### Finding the biaxial strain in the (001) plane that gives MgO (rock salt) a chosen density

At which biaxial strain in the (001) plane does the density of MgO (rock salt) reach 3.678 g/cm³, within 0.010 g/cm³? Calculations with r2SCAN+D3(BJ) in VASP 6.6.1 answer this. The choice is limited to -2.4, -1.2, 0, +1.2 and +2.4 %, since runs are possible only there.

The first result, at +1.2 %, is 3.616 g/cm³. So far the result is too low, and stretching a crystal usually lowers its density. The search therefore continues with −1.2 %, giving 3.743 g/cm³. Through the last two results, a straight line meets the target at about 0.0 %, so the next run is at 0 %. It gives 3.679 g/cm³. The target is reached at 0 %, where the value is 3.679 g/cm³.